At what share of Ga replaced by Al does YGa2InO6 (R3) reach a lattice parameter c of 13.600 Å, within 0.020 Å? Calculations with PBEsol in VASP 6.6.1 can answer that, as follows. Only the following settings can be run: 0, 25, 50, 75 and 100 %.

At 50 % the result is 13.692 Å. Since the result is too high and a single run cannot tell the direction, I checked 0 % as well. The result there is 14.016 Å.

A linear estimate based on the last two runs suggests 64 %. The closest setting is 75 %, and the calculation there gives 13.650 Å. The direction was right, but the step was too short. At 100 % the result is 13.602 Å. This result is close enough to 13.600 Å, and the search ends after four runs.